Among crystals that contain carbon: a crystal with a target minimum direct gap

A minimum direct gap of 1.6 eV is wanted, within 0.2 eV. The candidates are 8 crystals that contain carbon. Each is calculated in turn, with MGGAC in VASP. Relaxation of the structures was done beforehand, with HSE06+D3. The mean atomic mass is already known for each candidate. It is listed below.

\begin{tabular}{lrr}
\hline
candidate & structure & mean atomic mass (u) \\
\hline
H3SeC4 & P2\_1/c & 16 \\
SiH9C3Cl & P2\_1/m & 8 \\
CO2 & Pbcn & 15 \\
AgCN & P6mm & 45 \\
Se2C & Pbcn & 57 \\
CO2 & Pnma & 15 \\
Te2C & Pnma & 89 \\
CS2 & Pbcn & 25 \\
\hline
\end{tabular}

Among crystals that contain carbon, a higher mean atomic mass has mostly been found together with a smaller minimum direct gap. The choice of candidates is guided by this. The search begins with SiH9C3Cl. It gives 7.1 eV. Too high a value is found. Next comes Se2C, whose mean atomic mass is higher, at 57 u. The result is 2.9 eV. The result is too high. A higher mean atomic mass is therefore sought. Te2C is chosen (89 u), and it gives 1.6 eV. This crystal meets the requirement. The search is finished after three runs.